Pressure needed for a chosen mean nearest-neighbour distance in Si5SnPbC5 (P3m1)

For Si5SnPbC5 (P3m1), we look for the pressure that brings the mean nearest-neighbour distance to 1.9985 Å, to within 0.0008 Å, using rev-vdW-DF2 calculations in VASP 6.6.1. For this, the options are 0, 1, 2 and 4 GPa, with nothing outside that list.

The first run, at 0 GPa, gives 2.0067 Å.

The current value is too high. It is known that pressure usually brings the atoms closer together, so 2 GPa is the sensible next setting. It gives 1.9985 Å. That is within tolerance of the target, so the search stops here after two runs.